The aim is to identify, among 10 crystals that contain cadmium, a crystal with a formation energy of −0.404 eV/atom within 0.070 eV/atom, calculating the formation energy of one candidate after another with MACE-MPA-0+D3(BJ) in MACE. For each candidate, the table gives the mean atomic mass, which is known in advance.

```
candidate      structure  mean atomic mass (u)
Zn2In2CdO6           R3m                 51.71
Zn3Cd2HgS6          P3m1                 67.83
ScInCdO4             R3m                 48.03
TiCd2SnO6             R3                 48.74
Zn2CdSe3          Cmc2_1                 80.01
In2CdSnO6          P-3m1                 55.68
MgZn3CdSe5           R3m                 72.77
Nb2ZnCdO7             C2                 43.24
Mg2Cd6Te3Se4S         Cm                 90.86
Ga4CdSb4S            R3m                 91.04
```

Earlier results for crystals that contain cadmium point to a tendency for the formation energy to be higher when the mean atomic mass is higher, and the search makes use of this.

1. The crystal Nb2ZnCdO7 comes first, and its formation energy turns out to be −2.196 eV/atom.
2. The value is too low, which points to a higher mean atomic mass. The next choice, Mg2Cd6Te3Se4S at 90.86 u, yields −0.634 eV/atom.
3. Since the result lies below the target, the next candidate should have a higher mean atomic mass. The crystal Ga4CdSb4S, with 91.04 u, gives −0.212 eV/atom.

After three runs, the closest result remains that of Ga4CdSb4S, at −0.212 eV/atom. The search rule and the values obtained so far indicate that the wanted crystal has a mean atomic mass between 90.86 u and 91.04 u, and as no untried candidate lies in that range, the search ends without a match.